Goal for MnGeO3 (R-3): find the strain along [0001] under uniaxial stress that gives a transverse strain of −0.343 %, to within 0.050 %. Runs are done in GPAW 26.7.0 at the PBEsol level. Calculations are limited to -2, -1, +1 and +2 %.

First run at +1 %: −0.247 %. Current value too high. As a crystal that is stretched in one direction usually shrinks across it, +2 % is the setting to try now. It gives −0.485 %. Between +1 % and +2 % the result passes −0.343 %, yet both miss the tolerance. There is no setting in between. Best available: +1 %, giving −0.247 %. By a straight line between the two, the target would be reached at roughly +1.4 %.